Of 12 crystals of space group Imm2 that contain palladium, one is sought whose Young's modulus comes to 183.6 GPa, within 6.0 GPa. Each candidate is calculated in turn with PET-OMat-S in UPET. The following table lists the formation energy for every candidate, taken from earlier calculations.

| candidate | formation energy (eV/atom) |
|---|---|
| Co2Ni2PdSi10 | −0.38 |
| Lu3PdPt2Bi3 | −0.94 |
| Ca2MgHgPd | −0.53 |
| NiPdPtSi6 | −0.32 |
| CoPdRuSi6 | −0.36 |
| NiPdRuSi6 | −0.32 |
| Mn3FeNiPd3 | −0.10 |
| FeCoPd | 0.04 |
| NiPdIrSi6 | −0.36 |
| Ni2PdPt2 | −0.02 |
| VNiPd | −0.22 |
| Ca2MgCdPd | −0.45 |

Among crystals of space group Imm2 that contain palladium, a higher formation energy has mostly gone with a higher Young's modulus in earlier results, and the search uses this as a guide.

The first candidate is CoPdRuSi6, with a Young's modulus of 148.9 GPa. This is too low, so the next candidate has a higher formation energy: VNiPd, at −0.22 eV/atom. It gives 185.1 GPa. The result lies within the tolerance, so this crystal is the one sought. The search took two runs.